The aim is to find, by calculation with PBE in Quantum ESPRESSO, the biaxial strain in the (111) plane for which the maximum zone-centre phonon frequency without LO shift of CsCdF3 (cubic perovskite) equals 329 cm⁻¹ within 2 cm⁻¹. Calculations are available at 0, +1, +2 and +3 % and at no other settings.

The search opens with a run at +3 %, which gives 307 cm⁻¹. Too low a value from the first run, made at the end of the available range, leaves only one direction open. The next run therefore uses +1 % and gives 326 cm⁻¹. Still short of the target after a step in the correct direction, the search continues at 0 %, which gives 334 cm⁻¹. The neighbouring settings 0 % and +1 % bracket the target of 329 cm⁻¹, yet neither result lies within the tolerance. The closer of the two is +1 %, with 326 cm⁻¹. A straight line between the two results reaches the target at about +0.6 %.